Candidates from crystals of space group P2_1/m with a required minimum direct gap

The question here is which of 8 crystals of space group P2_1/m has a minimum direct gap of 1.828 eV, within 0.040 eV. The minimum direct gap is calculated one candidate at a time with LDA in SIESTA. Before these calculations, all structures were relaxed with rev-vdW-DF2.

The mean atomic mass of each candidate is already known and is listed in the following table.

| candidate | mean atomic mass (u) |
|---|---|
| Ge2SeS | 64.07 |
| ZnSnO2 | 54.02 |
| GeBiSbTe4 | 130.54 |
| WMoO6 | 46.97 |
| CrWO6 | 41.48 |
| GeSnO2 | 55.83 |
| CdSnO2 | 65.78 |
| MgSnO2 | 43.75 |

Since earlier results for crystals of space group P2_1/m show that a higher mean atomic mass mostly goes with a smaller minimum direct gap, the mean atomic mass serves as a guide in this search.

The first candidate is MgSnO2, and its minimum direct gap comes out as 2.185 eV. To bring the value down, we go to a higher mean atomic mass. The candidate CdSnO2, at 65.78 u, gives 1.086 eV. From a linear estimate through the last two results, the target lies near a mean atomic mass of 50.91 u. The closest remaining candidate is ZnSnO2, at 54.02 u, which gives 1.415 eV. The result lies below the target. We therefore move to a lower mean atomic mass and calculate WMoO6 (46.97 u), which yields 1.815 eV. This crystal therefore meets the requirement, which completes the search.